At which pressure does AgBiO2 (P4mm) attain a lattice parameter a of 4.027 Å, within a tolerance of 0.001 Å? Calculations with r2SCAN in VASP are used to answer this. Runs can be carried out at 0, 1.5, 3, 4.5 and 6 GPa only.

A first calculation is carried out at 0 GPa. It gives 4.047 Å. With the value too high, the relation that pressure usually shortens the lattice parameters determines the side on which to continue. The run at 1.5 GPa returns 4.040 Å.

Fitting a straight line to the two most recent runs gives an estimate of about 4.3 GPa. The nearest setting that can be used is 4.5 GPa, where the result is 4.026 Å. As this lies within the tolerance, the search terminates here.